**Matching a wanted volume per atom for PdSi (Pnma) by adjusting the share of Si replaced by Ge**

Target: a volume per atom of 15.809 Å³ for PdSi (Pnma), give or take 0.060 Å³. The setting to find is the share of Si replaced by Ge. Calculations are done with PBEsol in VASP. The available settings are 0, 25, 50, 75 and 100 %. There are no runs at any other setting.

Starting point: 75 %, which gives 15.514 Å³. 50 % next, since the result is too low and a single run shows no direction. It gives 15.191 Å³. A linear estimate from the last two runs gives about 98 %. The closest available setting is 100 %, and it gives 15.829 Å³. Inside the tolerance. The search finishes after three runs.